### Searching crystals that contain aluminium for a given formation energy

The runs below search 11 crystals that contain aluminium for one whose formation energy is -1.9993 eV/atom, allowing 0.0900 eV/atom either way. Each run covers one candidate and uses vdW-DF-cx in SIESTA 5.4.2. Previous calculations provide the mean nearest-neighbour distance of each candidate. They are summarised in the table below.

```
candidate   structure  mean nearest-neighbour distance (Å)
TaNbAl6          Cmmm                                2.719
HfAl3          I4/mmm                                2.783
Al3Ni2Cu3        C2/m                                2.414
LaYScAlO6          R3                                2.029
Al2In2SbP3       Amm2                                2.486
YSc2AlN4         P2/m                                2.223
Hf3Al2W3C4       P3m1                                2.283
ScAlN2           R-3m                                2.122
AlAgPCl           R3m                                2.560
Al3SbAs2         P3m1                                2.514
Al2GaInO6          R3                                1.935
```

For crystals that contain aluminium, the mean nearest-neighbour distance and the formation energy have mostly risen together in earlier results. Those with a larger mean nearest-neighbour distance tend to have a higher formation energy, and this guides the choice.

The search starts with Al2In2SbP3, whose formation energy turns out to be -0.2628 eV/atom. To bring the result down, the search picks a crystal with a smaller mean nearest-neighbour distance: ScAlN2 (2.122 Å). It gives -1.9647 eV/atom. This crystal meets the target of -1.9993 eV/atom, which ends the search.